**A worked search: density of states near the Fermi level across crystals of space group P-62m that contain silicon**

This example shows how to search 10 crystals of space group P-62m that contain silicon for a density of states near the Fermi level of 0.233 states/eV per atom, to within 0.020 states/eV per atom, by calculating the density of states near the Fermi level of one candidate at a time with r2SCAN in VASP.

The table below lists the volume per atom of each candidate, taken from earlier calculations.

\begin{tabular}{lr}
\hline
candidate & volume per atom (Å³) \\
\hline
ZrZnSi & 16.50 \\
ZrReSi & 16.02 \\
Ti3Pd3Si2Ge & 15.11 \\
Ti3Co3Si2Pb & 14.34 \\
Ti3Co3Si2Ge & 13.01 \\
NiRuSi & 12.17 \\
HfRuSi & 15.47 \\
Pt2Si & 14.60 \\
Pd3Pt3Si2Ge & 14.83 \\
Ti3Co3Si2Sn & 13.95 \\
\hline
\end{tabular}

Earlier results for crystals of space group P-62m that contain silicon show that those with a larger volume per atom mostly have a lower density of states near the Fermi level. We use this to guide our choice.

Our first calculation is for Ti3Co3Si2Sn, and it gives 0.725 states/eV per atom. Too high. Following the rule of thumb, we move to a larger volume per atom and try ZrReSi (16.02 Å³), which gives 0.243 states/eV per atom. This is within the tolerance, so this crystal is the one we were looking for.